Among 12 crystals of space group Pm-3n, the workflow seeks one with a density within 0.70 g/cm³ of 8.89 g/cm³, calculating the density with PBEsol in VASP 6.6.1 for one candidate at a time. Each candidate is listed with its known mean atomic mass:

| candidate | mean atomic mass (u) |
|---|---|
| Ru | 101.1 |
| Si | 28.1 |
| Zn | 65.4 |
| V3Si | 45.2 |
| Ir | 192.2 |
| Mo | 96.0 |
| Nb | 92.9 |
| In | 114.8 |
| K | 39.1 |
| Re | 186.2 |
| Ni | 58.7 |
| As | 74.9 |

Earlier results for crystals of space group Pm-3n indicate that those with a higher mean atomic mass mostly have a higher density, and the search uses this. Starting with Mo, the result is 10.20 g/cm³. Too high. A candidate with a lower mean atomic mass is next, Nb (92.9 u), which gives 8.61 g/cm³. This crystal is the one sought, and the search ends.